The lattice parameter a of TaSiSnC (Pmm2) is to be brought to 2.9329 Å, within 0.0030 Å, by choosing the pressure. r2SCAN calculations in GPAW 26.7.0 are used. Calculations are available only at 0, 2.5, 5, 7.5 and 10 GPa.

The search starts at 10 GPa. This gives 2.9165 Å. The result so far was too low. Since pressure usually shortens the lattice parameters, the next run used 5 GPa. It gave 2.9456 Å.

A straight line through the last two runs reaches the target at about 7.2 GPa. The nearest available setting is 7.5 GPa. It gives 2.9308 Å. The result lies within the tolerance. No further runs were needed.